Progress on adjusting share of In replaced by Ga to bring the density of Sc4AlIn3N8 (Cm) to a target value

At which share of In replaced by Ga does Sc4AlIn3N8 (Cm) reach a density of 6.04 g/cm³, within 0.03 g/cm³? We settle this with PBEsol calculations done in VASP. Only the settings 0, 33.3, 66.7 and 100 % are available for runs.

At 33.3 %, the starting point, the result is 5.84 g/cm³.

This is too low. A single run says nothing about which way the value moves, so we tried 0 % as well and got 6.05 g/cm³.

The value is within the tolerance, and we stopped the search at this point, after two runs in total.